Finding the biaxial strain in the (010) plane that gives Ca2SnSb (Amm2) the wanted density

Task: find the biaxial strain in the (010) plane at which the density of Ca2SnSb (Amm2) reaches 4.76 g/cm³, within 0.01 g/cm³. We answer this with LDA calculations in CP2K 2026.2. The available settings are 0, +0.8, +1.6 and +2.4 %. No other values can be used.

The first run is at +1.6 %. It gives 4.66 g/cm³. The current value is too low. Because stretching a crystal usually lowers its density, the next setting is +0.8 %. This run gives 4.71 g/cm³. A linear estimate from the last two runs gives about 0.00 %. The nearest setting available is 0 %. There we get 4.76 g/cm³. The result is within the tolerance. The search is done.